This search examines 10 crystals that contain platinum for a density of 8.8 g/cm³, with a tolerance of 0.3 g/cm³. Each candidate is calculated individually with PBE, using the unnamed code. For all candidates, the mean atomic mass is available in advance, as shown below.

```
candidate  structure  mean atomic mass (u)
PtSb2      CdI2 type                 146.2
NaTi2Pt3       P-3m1                 117.3
PtIrSi4       P6/mmm                  83.3
Be2Pt         P4/mmm                  71.0
Ca4Pt3         Pm-3m                 106.5
PdPtSe2         Pmmm                 114.9
Pt3Ge2         P-4m2                 146.1
Pd4Pt          P-3m1                 124.2
ScTl2PtN3       P3m1                  98.7
PtB10         P4/mmm                  27.6
```

Earlier results for crystals that contain platinum show that those with a higher mean atomic mass mostly have a higher density. This guides the choice of candidates.

For Ca4Pt3, the first candidate, the density comes out as 6.3 g/cm³.

As the result falls short of the target, the next candidate should have a higher mean atomic mass. Pt3Ge2, at 146.1 u, is chosen and yields 14.3 g/cm³.

According to a linear estimate based on the last two results, the target corresponds to a mean atomic mass of about 118.9 u. NaTi2Pt3, at 117.3 u, is the closest candidate remaining and gives 11.3 g/cm³.

Since the result is too high, the search moves to a lower mean atomic mass. The candidate PdPtSe2, whose mean atomic mass is 114.9 u, gives 8.5 g/cm³.

It is thus the crystal that was sought, and the search ends here.